Looking for the pressure that puts the mean nearest-neighbour distance of AlGa2InSb4 (Pmm2) at 2.66 Å to within 0.01 Å, using PET-OMat-S calculations in UPET 0.3.1. The available settings are limited to 0, 2, 4 and 6 GPa, and the answer must be sought among these.

Run 1 at 0 GPa gives 2.72 Å. The value so far is too high. Since pressure usually brings the atoms closer together, the next run uses 2 GPa, which gives 2.68 Å. The last step helped but didn't reach the target. Next, 6 GPa, with 2.63 Å. From a straight line through the two latest results, the target should be near 3.6 GPa. At 4 GPa, the closest option, the result is 2.65 Å. This falls within the tolerance of the target, and the search ends after four runs.

For the record, every run described so far is listed below in the order it was done.

| pressure (GPa) | mean nearest-neighbour distance (Å) |
|---|---|
| 0 | 2.72 |
| 2 | 2.68 |
| 6 | 2.63 |
| 4 | 2.65 |